Setting the in-plane stress of WMoN2 (P6_3/mmc) by variation of biaxial strain in the (0001) plane

The question is at which biaxial strain in the (0001) plane the in-plane stress of WMoN2 (P6_3/mmc) reaches −5.64 GPa, within 1.00 GPa. Calculations with PBE in the unnamed plane-wave code are used to answer it. The accessible settings are limited to -1.5, -0.75, +0.75 and +1.5 %, and the answer is therefore confined to these values.

Starting at −1.5 %, the calculation yielded −11.73 GPa. It is known that more stretching needs more tensile stress. As the present value is too low, the search moved to +0.75 %, which gave 5.18 GPa. According to a linear estimate based on the last two runs, the target lies at about −0.69 %. The nearest possible setting is −0.75 %, and it gave −5.59 GPa. This result falls within the accepted tolerance around the target of −5.64 GPa. No further setting was tested.